Calculations with r2SCAN in VASP are carried out at several settings of biaxial strain in the (0001) plane in order to determine where the minimum direct gap of Si4PbC5 (R3m) reaches 1.144 eV, within 0.040 eV. The geometries were taken from an earlier relaxation carried out with PBE. Runs can be carried out at -3.6, -2.4, -1.2 and 0 % only.

At -1.2 %, the starting point, the calculation returns 0.871 eV.
The value falls short of the target, but one run alone does not indicate the direction of change. A second calculation at 0 % gives 1.123 eV.
This is sufficiently close to 1.144 eV, and the search concludes at this point.